# Biaxial strain in the (001) plane and the volume per atom of Al2CoNi (P4/mmm)

Using PBEsol in VASP, I searched for the biaxial strain in the (001) plane at which Al2CoNi (P4/mmm) has a volume per atom of 11.592 Å³, within 0.010 Å³. My runs can be set up at 0, +1, +2 and +3 % and nowhere else.

The first run, at 0 %, gives 11.499 Å³. So far the value is too low. Since stretching a crystal usually gives it more volume, I moved to +2 %, which gives 11.624 Å³.

Since the target falls between the results at 0 % and +2 %, the next run was at +1 %, between the two. The result is 11.574 Å³. The target of 11.592 Å³ lies between the results for +1 % and +2 %, two neighbouring settings, but neither result is within the tolerance. The closer of the two is +1 %, with 11.574 Å³. A straight line between the two results reaches 11.592 Å³ at about +1.4 %.